Task: among 8 crystals of space group C2/m that contain oxygen, find one with a minimum direct gap of 3.7 eV ± 0.1 eV. Candidates are calculated one by one with PBEsol in the unnamed code.

Values of formation energy for the candidates are known from earlier calculations and are given in the following table.

| candidate | formation energy (eV/atom) |
|---|---|
| Ca2Ge3O8 | −2.268 |
| Cs2CuAgO2 | −0.874 |
| Tl2CuAuO2 | −0.348 |
| Y2InCu3O6 | −1.969 |
| HfGeO4 | −2.545 |
| Ba2Nb2O7 | −2.892 |
| Mg2Nb2O7 | −2.738 |
| NaBiO3 | −1.174 |

Previous results show that, for crystals of space group C2/m that contain oxygen, the formation energies and minimum direct gaps mostly move in opposite directions: a higher formation energy goes with a smaller minimum direct gap. The choice was made accordingly.

For Cs2CuAgO2, taken first, the minimum direct gap is found to be 1.3 eV.

Since the result is too low, HfGeO4 follows, its formation energy being lower at −2.545 eV/atom. It gives 3.7 eV.

With this result the search ends, since this crystal is the one being looked for.